# The biaxial strain in the (010) plane at which Zn6Cd2SeS7 (Cm) reaches a given density

At which biaxial strain in the (010) plane does the density of Zn6Cd2SeS7 (Cm) reach 4.417 g/cm³, within 0.006 g/cm³? Calculations with Stillinger-Weber in LAMMPS answer this. We can run the calculation at -0.75, 0, +0.75 and +1.5 % only.

The first run is at -0.75 %. It gives 4.495 g/cm³. At this point the value is too high. The next setting follows from a known fact: stretching a crystal usually lowers its density. So we take 0 %. This gives 4.455 g/cm³. A linear estimate from the last two runs gives about +0.71 %. The closest setting we can use is +0.75 %. The result is 4.418 g/cm³. That is close enough. The search took three runs.

Here are all the runs, in the order in which they were made.

```
strain (%)  density (g/cm³)
-0.75                 4.495
0                     4.455
0.75                  4.418
```